The question addressed is which thickness of a film with (11-20) faces brings the electron affinity of Mg4TeSe3 (R3m) to 3.35 eV, within 0.01 eV. Answers are obtained from PBEsol calculations carried out in SIESTA. All structures were first relaxed using PBE, and the present calculations were performed on these relaxed structures. Within this study, a crystal can be evaluated at 4.3, 6.5, 8.7 and 10.8 Å only.

Starting at 6.5 Å, one obtains 3.16 eV.

This is below the target, and a single run does not show in which direction to move. A second run is therefore made at 8.7 Å, giving 3.35 eV.

At 8.7 Å the value of 3.35 eV meets the target, and the search concludes after two runs.